Among 16 crystals that contain antimony, we search for one with a density of 2.591 g/cm³ within 0.300 g/cm³. Candidates are computed one by one using SevenNet-l3i5 in SevenNet.

For every candidate, mean atomic mass is known in advance:

```json
[
  {"candidate": "TiCrSb2", "structure": "P-3m1", "mean atomic mass (u)": 85.85},
  {"candidate": "Na3Sb", "structure": "P6_3/mmc", "mean atomic mass (u)": 47.68},
  {"candidate": "K2NaSbS4", "structure": "I-42m", "mean atomic mass (u)": 43.90},
  {"candidate": "InAg9SnSb", "structure": "P4mm", "mean atomic mass (u)": 110.51},
  {"candidate": "Ag4Sb4Se7S", "structure": "R3m", "mean atomic mass (u)": 93.96},
  {"candidate": "Au2PbSbP", "structure": "Amm2", "mean atomic mass (u)": 150.77},
  {"candidate": "Sr2NiCuSb2", "structure": "P-6m2", "mean atomic mass (u)": 90.17},
  {"candidate": "SrSn2Sb2", "structure": "P-3m1", "mean atomic mass (u)": 113.71},
  {"candidate": "MnFeSb2O6", "structure": "R3", "mean atomic mass (u)": 45.03},
  {"candidate": "Ni6Sn2BiSb", "structure": "Pmm2", "mean atomic mass (u)": 92.03},
  {"candidate": "Al3SbAs2", "structure": "Imm2", "mean atomic mass (u)": 58.76},
  {"candidate": "Ga6SbAs5", "structure": "P3m1", "mean atomic mass (u)": 76.23},
  {"candidate": "Sb2O3", "structure": "P-3m1", "mean atomic mass (u)": 58.30},
  {"candidate": "YPtSb", "structure": "half-Heusler", "mean atomic mass (u)": 135.25},
  {"candidate": "MnSb", "structure": "NiAs type", "mean atomic mass (u)": 88.35},
  {"candidate": "GeSb2Te4", "structure": "R-3m", "mean atomic mass (u)": 118.08}
]
```

Guided by earlier results for crystals that contain antimony, in which a higher mean atomic mass mostly accompanies a higher density, the search picks candidates accordingly.

First in line is YPtSb, with a density of 9.270 g/cm³. Since the value is too high, K2NaSbS4 is tried next, having a lower mean atomic mass of 43.90 u. It yields 2.589 g/cm³. Matching the target of 2.591 g/cm³, this crystal is the one sought, found after two runs.